Using GPAW 26.7.0 with PBE, several runs were made to find the strain along [0001] under uniaxial stress at which Nb3AlPtMo3 (R3) has a uniaxial stress of -2.0 GPa, allowing a difference of 0.4 GPa. Calculations can only be carried out at the following settings: -2, -1, +1 and +2 %.

At +1 %, the first calculation gives 1.8 GPa. The current result is too high. From physics it is known that more stretching needs more tensile stress. Following this, the next run used -2 % and gave -4.1 GPa. Drawing a straight line through the last two results puts the target at about -0.9 %. The closest available setting is -1 %, and there the value is -2.0 GPa. The result is within the tolerance, so the search is complete after three runs.